## A search among crystals of space group Pm that contain nitrogen for a prescribed band gap

Calculations with PBE0 in VASP are used to identify which of 11 crystals of space group Pm that contain nitrogen has a band gap of 2.3 eV, within 0.2 eV. The candidates are treated one at a time. All values refer to crystal structures that had been relaxed with PBEsol in an earlier step.

The known mean atomic masses of the candidates are listed in the table below.

| candidate | mean atomic mass (u) |
|---|---|
| SiGe4SnN8 | 39 |
| SiGe3Sn2N8 | 43 |
| In3BN4 | 51 |
| AlGaInB5N8 | 24 |
| MgGaInSnN4 | 48 |
| YMgGaSnN4 | 45 |
| Al2GaB5N8 | 18 |
| ZrSi4GeN8 | 28 |
| MgScGaSnN4 | 39 |
| Sc3BN4 | 25 |
| Al3BN4 | 18 |

Earlier results for crystals of space group Pm that contain nitrogen show that those with a higher mean atomic mass mostly have a smaller band gap. This guides the choice of candidates. The first candidate is ZrSi4GeN8, whose band gap comes out as 4.7 eV. With the value too high, MgGaInSnN4 is chosen next for its higher mean atomic mass of 48 u. Its result is 2.4 eV. This crystal is therefore the one sought, and the search ends.